At which thickness of a hydrogen-capped film with (001) faces does the electron affinity of Si (diamond) reach 3.33 eV, within 0.03 eV? We answer this with r2SCAN calculations in VASP. The crystal structures were relaxed beforehand with PBEsol. Settings available for runs: 5.4, 8.2, 10.9 and 13.6 Å. Intermediate values are not covered.

Starting at 13.6 Å, the result is 3.86 eV. 10.9 Å is tried next and gives 3.78 eV. It was the only direction left, because the first run used an extreme setting and its value was too high.

The direction was right, the step too short. At 8.2 Å, further on, the result is 3.61 eV. The last step went the right way but not far enough, so the next run is at 5.4 Å. It gives 3.31 eV. With this result inside the tolerance, the search is complete.